Cs2CdPbBr6 (P4/mmm): finding the biaxial strain in the (100) plane that gives the wanted density

The task is to find the biaxial strain in the (100) plane that brings the density of Cs2CdPbBr6 (P4/mmm) to 4.92 g/cm³, within 0.02 g/cm³. Calculations with PBEsol in Quantum ESPRESSO 7.5 answer it. We restrict the search to -1.5, 0, +1.5 and +3 %, since the setup allows runs at these settings only.

At 0 %, the first calculation yields 4.79 g/cm³. The last run leaves the value too low. It is known that stretching a crystal usually lowers its density. Accordingly, the next run takes -1.5 %, giving 4.91 g/cm³. This falls within the tolerance, which completes the search in two runs.